Which of 13 crystals of space group P-6m2 has a shear modulus of 24.2 GPa, within 5.0 GPa? The shear modulus is calculated with PET-OMat-S in UPET 0.3.1, one candidate at a time. The table lists the volume per atom of the candidates, as obtained in earlier calculations.

| candidate | volume per atom (Å³) |
|---|---|
| Co6NiIr | 11.4 |
| LiCe2ZnIn2 | 23.7 |
| KTiAsCl2 | 28.3 |
| CrFeC2 | 9.5 |
| Li6SeC | 13.4 |
| ZrTa2N3 | 11.5 |
| Sc2GaBi3 | 28.9 |
| HfTaC2 | 13.9 |
| La7Sc | 35.8 |
| LuGaIn2O6 | 13.2 |
| CdNi4Ge | 12.9 |
| W5MoN6 | 10.3 |
| Pb6TeSe5 | 38.1 |

As a guide, earlier data on crystals of space group P-6m2 show that the shear modulus is mostly lower for those whose volume per atom is larger.

The calculation for Co6NiIr, chosen first, gives a shear modulus of 95.9 GPa.

Too high. Moving to a larger volume per atom, the next candidate is KTiAsCl2 (28.3 Å³), with a result of 9.1 GPa.

From a straight line through the last two results, the target corresponds to a volume per atom of about 25.4 Å³. The nearest candidate left is LiCe2ZnIn2, with 23.7 Å³. It gives 29.0 GPa.

This matches the target within the tolerance, so this crystal is the one sought.